The question is which of 12 films with (110) faces that contain oxygen comes within 0.200 eV of an electron affinity of 3.353 eV. Calculations with HSE06 in VASP check one candidate at a time. Structure relaxation precedes these calculations and uses r2SCAN. Earlier calculations give the band gap of each candidate:

```
candidate      crystal structure    film  band gap (eV)
K2O(110)            antifluorite  11.2 Å           1.99
LaVO4(110)              I4_1/amd   5.3 Å           4.88
MgZnO2(110)               P4/mmm   8.5 Å           2.87
GeO2(110)                 rutile  15.6 Å           3.35
ScAsO4(110)             I4_1/amd   4.8 Å           5.21
LaBiTe2O(110)             P4/nmm   8.5 Å           0.91
ThSiO4(110)             I4_1/amd   7.6 Å           5.67
TiO2(110)                 rutile  13.0 Å           3.56
V2Zn2O7(110)                C2/m   5.0 Å           3.98
AuO(110)                  P2_1/c  10.9 Å           0.52
Ag2O3(110)                  Fdd2  16.2 Å           0.90
PbO2(110)                 rutile  14.1 Å           0.68
```

Among films with (110) faces that contain oxygen, earlier results show that a larger band gap mostly goes with a smaller electron affinity. This guides the choice.

The search begins with Ag2O3(110), whose electron affinity is 6.130 eV. The result exceeds the target. We move to a larger band gap and pick TiO2(110) (3.56 eV), which gives 4.784 eV. The value is too high. Next comes LaVO4(110), with a larger band gap of 4.88 eV, and it gives 3.269 eV. The value falls within the tolerance, which makes this the crystal the search looks for.